This section follows a search for the biaxial strain in the (0001) plane that brings the density of MgZnO2 (R-3m) to 5.22 g/cm³, with a tolerance of 0.01 g/cm³, based on PBEsol runs in GPAW. Runs are available at -1, 0, +1 and +2 % and at no other settings, which means the setting in question can only be one of these.

The initial run is made at +2 % and gives 5.15 g/cm³. It is known that stretching a crystal usually lowers its density. With the current value too low, this pointed the search toward +1 %, and the run there gave 5.22 g/cm³. That is close enough to 5.22 g/cm³ to fall within the tolerance, and no further runs were needed.